Among 11 crystals of space group P4mm, one with a net spin moment per atom of 1.13 μB, within 0.06 μB, was sought. Each candidate was calculated in turn with LDA in FLEUR MaX-R8.1. The crystal structures had been relaxed with PBEsol beforehand.

Earlier calculations had already given the density of states near the Fermi level of every candidate. These values are listed below.

```
candidate   DOS within 0.2 eV of the Fermi level (states/eV per atom)
Co3Ni3Sb2                                                        0.93
CrInCuRu                                                         1.26
CrFeNiCu                                                         1.04
MnFePdPt                                                         0.87
Al2CoCu                                                          0.51
MnFeCo3Ni3                                                       1.42
Fe3NiPtIr                                                        1.35
Al3CoNiRh                                                        0.53
Ce2AsICl2                                                        3.69
Co3Pd3Sb2                                                        0.78
Al2CoAg                                                          0.56
```

The choice was guided by earlier results for crystals of space group P4mm, in which a higher density of states near the Fermi level mostly went with a larger net spin moment per atom. The calculation for Al3CoNiRh, taken first, gave 0.04 μB. Being too low, the result pointed to a higher density of states near the Fermi level. MnFeCo3Ni3 (1.42 states/eV per atom) was calculated next and gave 1.12 μB. The crystal sought had been found, after two runs.